A crystal with the chosen mean nearest-neighbour distance among crystals that contain cadmium

Among 13 crystals that contain cadmium, which one reaches a mean nearest-neighbour distance of 2.06 Å, to within 0.03 Å? Candidates are calculated one by one with PBE in SIESTA.

The candidates and their known mean atomic masses are:

```
candidate      structure  mean atomic mass (u)
HgCdSe2              R3m                117.74
MgZn2CdS4           P3m1                 49.46
MgMn2CdO4             Pm                 38.82
MgCd2MoO6           I4/m                 44.11
InCd2C              Cmcm                 87.91
CdS          zinc blende                 72.23
CdHg4Te5           I-4m2                155.28
Cd5TeSe3S           Imm2                 95.86
Rb2Cd8As3P3         P2/m                 86.74
CdAs           NiAs type                 93.67
GaInCd4O6           P2/m                 60.85
CdGeS2                Pm                 62.29
MgCdO2                Cm                 42.18
```

For crystals that contain cadmium, those whose mean atomic mass is higher have mostly had a mean nearest-neighbour distance that is larger as well, according to earlier results. That guides which candidate comes next. The first candidate is CdS, and its mean nearest-neighbour distance comes out as 2.57 Å. That is too high, so the next candidate should have a lower mean atomic mass: MgMn2CdO4, with 38.82 u. It gives 2.05 Å. So this is the crystal that fits the target of 2.06 Å. The search ends after two runs.